# Searching crystals that contain fluorine for a target volume per atom

We search 10 crystals that contain fluorine for one with a volume per atom of 26.100 Å³, within 0.500 Å³, computing candidates one by one with PBE in Quantum ESPRESSO.

Below, every candidate appears with its known mean atomic mass.

```
candidate   structure  mean atomic mass (u)
Cs3TeF          Pm-3m                109.07
TiNiF6          Fm-3m                 27.57
MgZnF4           Cmmm                 27.61
NaLiBi2F12       R-3m                 42.24
CdHOF          P6_3mc                 37.10
Ca2PbF6         P-3m1                 44.59
CsLiCoF4       P4/mmm                 39.25
Zn4S5F3          Imm2                 39.90
TiTl2F6         P-3m1                 63.40
Na2CaOF2       P4/mmm                 23.34
```

Earlier results for crystals that contain fluorine show that those with a higher mean atomic mass mostly have a larger volume per atom. This guides the choice of candidates. Starting from MgZnF4, the calculated volume per atom is 11.785 Å³. Since the result falls short, the next pick has a higher mean atomic mass: TiTl2F6 at 63.40 u, yielding 17.480 Å³. With the result too low, we turn to Cs3TeF, which has a higher mean atomic mass (109.07 u). Result: 41.268 Å³. After three runs, no untried candidate has a mean atomic mass between 63.40 u and 109.07 u, which is the range where the results and the search rule place the wanted crystal. Closest was TiTl2F6, with 17.480 Å³.